We want the strain along [0001] under uniaxial stress that brings the maximum zone-centre phonon frequency without LO shift of Sr3V2O8 (R-3m) to 872.8 cm⁻¹, to within 2.0 cm⁻¹. Calculations with PBEsol in VASP are used to find it. Only the settings -1.2, 0, +1.2 and +2.4 % can be used for runs.

The first run, at 0 %, gives 890.8 cm⁻¹. This is above the target, and one run does not show which way to go, so a second run is made at -1.2 %. It gives 903.0 cm⁻¹. The result moved away from the target. A run on the other side, at +1.2 %, gives 879.2 cm⁻¹. Drawing a straight line through the last two results, we expect the target near +1.8 %. We run the closest available setting, +2.4 %, and get 869.2 cm⁻¹. No available setting meets the tolerance. The neighbouring settings +1.2 % and +2.4 % bracket the target of 872.8 cm⁻¹, yet both miss it. Of these, +2.4 % comes closest with 869.2 cm⁻¹. Interpolating linearly between their results puts the target at about +2.0 %.

Here is the full list of runs, kept in the same order as they were made.

```
strain (%),"max. phonon at Γ, no LO shift (cm⁻¹)"
0,890.8
-1.2,903.0
1.2,879.2
2.4,869.2
```